At what uniaxial strain along z does the band gap of MgO (rock salt) reach 4.56 eV, to within 0.02 eV? We answer this with calculations using PBEsol in the unnamed plane-wave code. Only the settings -3, -2.5, -2, -1.5, -1, -0.5, 0, +0.5, +1, +2, +2.5 and +3 % can be computed. Intermediate values are not available.

Starting at +3 %, the result is 4.30 eV. With the first run made at a limit of the range and its value too low, settings on only one side are left for consideration. -0.5 % is selected next. The result is 4.66 eV. A linear estimate from the last two runs puts the target at roughly +0.47 %. The nearest setting we can use is +0.5 %, and there the result is 4.56 eV. This lies within the tolerance, so we are finished after three runs.

Collecting the runs together in the order in which they were made gives the following table.

| strain (%) | band gap (eV) |
|---|---|
| 3 | 4.30 |
| -0.5 | 4.66 |
| 0.5 | 4.56 |